### Matching the Fermi velocity of MnAu2 (I4/mmm) to a target value through the biaxial strain in the (001) plane

Calculations with PBEsol in VASP are used to find the biaxial strain in the (001) plane at which MnAu2 (I4/mmm) has a Fermi velocity of 7.64 ×10⁵ m/s, to within 0.03 ×10⁵ m/s. Calculations are available for 0, +0.8, +1.6 and +2.4 % only.

A first run at 0 % gives 8.04 ×10⁵ m/s.

Since the value at the extreme setting was already too high, the search is limited to the settings on one side. +0.8 % is tried next and gives 7.89 ×10⁵ m/s.

The target is estimated at about +2.13 % by a straight line through the last two points. A run at +2.4 %, the nearest available setting, gives 7.59 ×10⁵ m/s.

Between +0.8 % and +2.4 % the target must be crossed, so +1.6 % is calculated next and gives 7.73 ×10⁵ m/s.

No setting meets the target. The neighbouring settings +1.6 % and +2.4 % give results on either side of 7.64 ×10⁵ m/s, but neither lies within the tolerance. The closer of the two is +2.4 %, with 7.59 ×10⁵ m/s. Linear interpolation between them reaches the target at about +2.11 %.